# Candidates with a given band gap from crystals that contain gallium

Using AM05 in SIESTA, the band gap is calculated candidate by candidate until one of the 10 crystals that contain gallium comes within 0.200 eV of 1.055 eV. Before these calculations, the crystal structures had been relaxed with r2SCAN. The following table lists the known mean atomic mass of each candidate.

```
candidate         mean atomic mass (u)
Ga2InP3 (P6_3mc)                  57.9
GaIn2AsP2 (Cc)                    72.7
Ga7Sb2As4P (R3m)                  75.9
AlGaO3 (R3c)                      28.9
AlGa2InP2N2 (P2)                  46.4
GaAlAs2 (Pmc2_1)                  61.6
AlGa2Sb3 (Cm)                     88.6
Al3GaO6 (R3)                      24.7
GaAlP2 (Pmc2_1)                   39.7
AlGa5N6 (R3)                      38.3
```

Within crystals that contain gallium, earlier results point to a smaller band gap for those with a higher mean atomic mass, in most cases. This serves as a guide in the search. Starting with Al3GaO6, the calculation gives 4.850 eV. Too high. The search turns to GaIn2AsP2, whose mean atomic mass of 72.7 u is higher, and finds 0.633 eV. The last two results, joined by a straight line, point to a mean atomic mass near 67.9 u. Next is GaAlAs2, whose mean atomic mass of 61.6 u is the closest remaining. The result is 1.157 eV. With this result, the search has found its crystal.